How to pick, from crystals that contain indium, a crystal with a chosen longitudinal speed of sound

Our question: among 14 crystals that contain indium, which one has a longitudinal speed of sound of 6.91 km/s, to within 0.20 km/s? Each candidate is calculated separately with PET-OMAD-S in UPET. Before we start, it helps to look at the volume per atom of each candidate, which is known from earlier calculations.

| candidate | structure | volume per atom (Å³) |
|---|---|---|
| In3BSb2As2 | Amm2 | 26.81 |
| Ga2InSbAs2 | I-4m2 | 26.45 |
| AlGaIn2Sb4 | I-4 | 31.55 |
| Sc2AlInN4 | P2/m | 10.84 |
| Al2GaIn2N5 | I-4m2 | 12.51 |
| In5SbAs4 | Imm2 | 29.44 |
| SrMg2InSn | I4mm | 27.25 |
| InAg2Au | P-3m1 | 18.13 |
| Y2ScAlGaIn3N8 | Cm | 11.90 |
| ZnIn2S4 | I-4 | 23.44 |
| Sc2AlInN4 | R-3m | 10.79 |
| InAg4Au2Sn | P3m1 | 18.48 |
| Sc4InN5 | R-3m | 11.43 |
| Al2Ga3InN6 | P3m1 | 11.73 |

For crystals that contain indium, earlier results suggest that a larger volume per atom usually goes with a lower longitudinal speed of sound. This helps us decide which candidate to try. First up is InAg4Au2Sn, for which we obtain 3.14 km/s. Since the value falls short, we look for a smaller volume per atom. Sc2AlInN4 (R-3m) has 10.79 Å³, and its result is 8.06 km/s. From a linear estimate through the last two points, the target lay near a volume per atom of 12.59 Å³. The nearest candidate left was Al2GaIn2N5, with 12.51 Å³. Its result was 6.88 km/s. We are now close enough to the target of 6.91 km/s, and this crystal is the one we wanted.